## Tuning the lattice parameter c of GeSnO4 (Cmmm) by pressure

At what pressure does the lattice parameter c of GeSnO4 (Cmmm) come to 3.040 Å, within 0.001 Å? Calculations with PBEsol in GPAW will settle this. It is worth stating the constraint explicitly: the only settings available for runs are 0, 2.5, 5 and 7.5 GPa.

At 0 GPa, the starting point, the result is 3.054 Å. The value so far is too high. Since pressure usually shortens the lattice parameters, the next setting should lie on the side this indicates, and so we take 5 GPa, which gives 3.040 Å. This result is within the tolerance, so the search is finished.